Search of crystals that contain mercury by formation energy

Among 11 crystals that contain mercury, which one has a formation energy of −0.37 eV/atom, within 0.04 eV/atom? Calculations with PBEsol in GPAW check one candidate at a time. The candidates and their known mean atomic mass are listed here.

| candidate | structure | mean atomic mass (u) |
|---|---|---|
| Li2Ga2HgAs | P3m1 | 71 |
| LiHgTe | Pnma | 112 |
| HgSe | wurtzite | 140 |
| KHgSb | P6_3mc | 120 |
| Cd4HgTe4S | Imm2 | 119 |
| Mg4ZnHgO6 | P-3m1 | 38 |
| Hg2SeS | P3m1 | 128 |
| Mg3CdHgSe4S | Pm | 73 |
| Na2HgGeO4 | Pmm2 | 48 |
| CdHg2Te3 | I-4m2 | 149 |
| Be2HgSeS2 | Imm2 | 60 |

We choose by mean atomic mass. For crystals that contain mercury, a higher mean atomic mass has mostly gone with a higher formation energy. Hg2SeS is calculated first. Its formation energy is −0.22 eV/atom. This is too high, so we need a lower mean atomic mass. KHgSb has 120 u. Its result is −0.30 eV/atom. A linear estimate from the last two results gives a mean atomic mass of about 113 u. The closest remaining candidate is LiHgTe (112 u). Its result is −0.45 eV/atom. From the last two results, a straight line points to a mean atomic mass near 116 u. Cd4HgTe4S is nearest among the rest, at 119 u. It gives −0.35 eV/atom. This is the crystal we were looking for.